I searched for the biaxial strain in the (001) plane that gives NiPt3Si4 (Pm) a volume per atom of 14.38 Å³, accepting a deviation of 0.01 Å³. All runs used PBE with VASP. Please keep in mind that only -1.5, -1, -0.5 and 0 % can be computed. Intermediate settings are not accessible.

At 0 %, the calculation gives 14.60 Å³. Because stretching a crystal usually gives it more volume, and the current value is too high, the appropriate next step is -1 %. The run there gives 14.45 Å³. Drawing a straight line through the two most recent points puts the target near -1.47 %, so the next run is at -1.5 %, the closest setting available, and it yields 14.39 Å³. The target is met at -1.5 %, where the calculation gives 14.39 Å³. In total, three runs were made.